Screening crystals of space group I-4m2 by minimum direct gap

The aim is to find, among 9 crystals of space group I-4m2, one with a minimum direct gap of 0.572 eV, within 0.050 eV. Candidates are calculated one by one with rSCAN in VASP 6.6.1. The table lists the formation energy of each candidate, taken from earlier calculations.

```
candidate   formation energy (eV/atom)
BeCd2Te2S                       -0.557
Cd4HgSe5                        -0.644
Al5As2P3                        -0.709
AlIn2Sb2P                       -0.261
ZnCd4Se5                        -0.754
Si3Ge5Sn2                        0.078
MgCd2Te2S                       -0.771
AlIn2Sb2As                      -0.285
Al3Sb2As                        -0.364
```

Earlier results for crystals of space group I-4m2 show that those with a higher formation energy mostly have a smaller minimum direct gap. This guides the choice of candidate.

Si3Ge5Sn2 comes first. Its minimum direct gap is 0.317 eV. The last result is too low. A lower formation energy points to AlIn2Sb2P (-0.261 eV/atom), which gives 0.579 eV. A match. Search finished after two runs.